At which pressure does the lattice parameter b of LaScSi2O7 (C2) come to 8.607 Å, within a tolerance of 0.040 Å? Calculations with PBE, carried out in GPAW, are used to answer this. Runs were possible at 0, 4, 8, 12 and 16 GPa only, and the discussion below is confined to these settings.

Beginning at 0 GPa, the first run returns 8.894 Å. At 8 GPa, the calculation gives 8.594 Å. This setting was selected because the preceding value was too high and because pressure usually shortens the lattice parameters.

The result agrees with the target of 8.607 Å to within the tolerance, so no further runs are required. Between the runs, interpolation gives about 7.65 GPa as the setting at which the value would be exactly 8.607 Å.